The minimum direct gap of ZnS (zinc blende) should come to 2.654 eV, within 0.005 eV. The question is which biaxial strain in the (001) plane achieves this, and r2SCAN calculations in Quantum ESPRESSO 7.5 settle it. A separate method, PBEsol, was used to relax the structures first. Runs were possible at a fixed set of values, namely -1, -0.5, 0, +0.5 and +1 %.

The search begins at 0 %, which gives 2.740 eV. That is too high. A single run does not show which way to go, so a second run follows at -1 %. It gives 2.747 eV. That step moved away from the target. The next run goes to the other side, at +0.5 %. The result is 2.696 eV. Right direction, not far enough. The search continues at +1 %, which yields 2.653 eV. This meets the target closely enough, and the search ends.